**Pressure required for a given lattice parameter c of TiNbO4 (P-4m2)**

Calculations with PBE in VASP determine which pressure brings the lattice parameter c of TiNbO4 (P-4m2) to 5.167 Å, within 0.008 Å. Only the settings 0, 2.5, 5 and 7.5 GPa are accessible to the calculations.

Starting point: 0 GPa, with a result of 5.228 Å.

So far the result is too high. It is known that pressure usually shortens the lattice parameters. The next setting is therefore 2.5 GPa, and it yields 5.168 Å. The result matches 5.167 Å within the tolerance. The search ends here.